Finding the shear strain between [11-20] and [0001] that gives CoRu (R-3m) the right mean nearest-neighbour distance

This search looks for the shear strain between [11-20] and [0001] that brings the mean nearest-neighbour distance of CoRu (R-3m) to 2.5438 Å, to within 0.0020 Å, using PBEsol in VASP. Because runs can only be performed at 0, +1.12, +2.25 and +3.38 %, the question comes down to choosing among these settings.

Starting at +3.38 %, the calculation returns 2.5094 Å. The search began at the edge of the range, where the result turned out too low. That narrowed the options to settings on one side only, and the following run, with +1.12 %, gives 2.5329 Å.

A straight line through the last two runs reaches the target at about +0.1 %. The nearest available setting is 0 %, which gives 2.5447 Å. The result sits close enough to the target to count as a hit, and the search finishes after three runs.